A target minimum direct gap among crystals that contain nitrogen

Which of 11 crystals that contain nitrogen has a minimum direct gap of 2.959 eV, within 0.100 eV? Candidates are calculated one at a time with SCAN in GPAW. Relaxation of the structures was done separately, with PBE, ahead of these runs. Already available for every candidate is the mean atomic mass, listed here.

| candidate | mean atomic mass (u) |
|---|---|
| YAl3B2N6 (P3m1) | 22.96 |
| Sn3N4 (Fd-3m) | 58.88 |
| NaNO2 (Imm2) | 17.25 |
| YSc2N3 (Immm) | 36.81 |
| ZnGeN2 (R-3m) | 41.51 |
| AlGa5N6 (Cm) | 38.30 |
| Al5GaN6 (P31m) | 24.06 |
| AlGaInN3 (P3m1) | 42.26 |
| ScAlN2 (P4/mmm) | 24.99 |
| YInN2 (R-3m) | 57.94 |
| ScAl2GaN4 (Cm) | 28.08 |

For crystals that contain nitrogen, past results show a higher mean atomic mass usually together with a smaller minimum direct gap. Candidates are picked accordingly. The search starts with YSc2N3, whose minimum direct gap comes out at 0.990 eV. The result lies below the target, so the search moves to a lower mean atomic mass. NaNO2, at 17.25 u, gives 3.026 eV. This is the crystal we were looking for, so the search stops here.